Selection of a crystal by band gap among crystals that contain silicon

The task is to find which of 12 crystals that contain silicon has a band gap of 5.69 eV, within 0.20 eV. The band gap is calculated for one candidate at a time with HSE06@PBE in GPAW 26.7.0. Structures were taken from a prior relaxation with PBEsol.

For all candidates the mean atomic mass is available in advance:

| candidate | structure | mean atomic mass (u) |
|---|---|---|
| SiGe4Sn | C2 | 72.89 |
| Si2SnS5O | P1 | 39.02 |
| Si3TeO8 | C2 | 28.32 |
| Si3Ge5SnPb | P1 | 77.33 |
| SiSe2 | P3_221 | 62.01 |
| Ge2SiN4 | Imma | 32.77 |
| Si4GeSn3C8 | R3m | 39.82 |
| Si9Ge | Imm2 | 32.54 |
| Si3CO8 | P3m1 | 18.69 |
| Si2CO6 | C2 | 18.24 |
| Si5CN8 | I-4 | 18.89 |
| ZrSi2O6 | C2 | 27.04 |

In earlier results for crystals that contain silicon, mean atomic mass and band gap mostly change in opposite directions. Candidates are chosen accordingly. The search starts with Si9Ge, which gives 1.07 eV. Below target. Next is Si2CO6, with a lower mean atomic mass (18.24 u). Result: 8.24 eV. A linear estimate from the last two results gives a mean atomic mass of roughly 23.33 u. The closest remaining candidate is ZrSi2O6 (27.04 u), with a result of 6.99 eV. Too high. Moving to a higher mean atomic mass, the next run is Si3TeO8 (mean atomic mass 28.32 u), with a result of 5.31 eV. The search ends without a match. Based on the results so far and the selection rule, the wanted crystal should have a mean atomic mass between 27.04 u and 28.32 u, but none of the remaining candidates falls in that range. The closest result was that of Si3TeO8, at 5.31 eV.